The goal is a longitudinal speed of sound of 4.346 km/s, with a tolerance of 0.200 km/s. We go through 13 crystals with the antifluorite structure one at a time and calculate the longitudinal speed of sound with PET-OMat-S in UPET 0.3.1.

Below, each candidate appears with its known mean atomic mass.

\begin{tabular}{lr}
\hline
candidate & mean atomic mass (u) \\
\hline
Al2Cu & 39 \\
Al2Au & 84 \\
Al2Co & 38 \\
Cd2Pt & 140 \\
Ca2Ge & 51 \\
Mg2Si & 26 \\
Ca2Sn & 66 \\
Ga2Pt & 112 \\
Fe2Ni & 57 \\
Co2P & 50 \\
Cu2C & 46 \\
Ti2Ni & 51 \\
In2Pt & 142 \\
\hline
\end{tabular}

Earlier results for crystals with the antifluorite structure show that those with a higher mean atomic mass mostly have a lower longitudinal speed of sound. This guides the choice of the next candidate.

We start with Ca2Ge, which gives 4.798 km/s. Too high, so we turn to Ca2Sn, whose mean atomic mass of 66 u is higher. It gives 4.360 km/s. That identifies the crystal in question, which ends the search after two runs.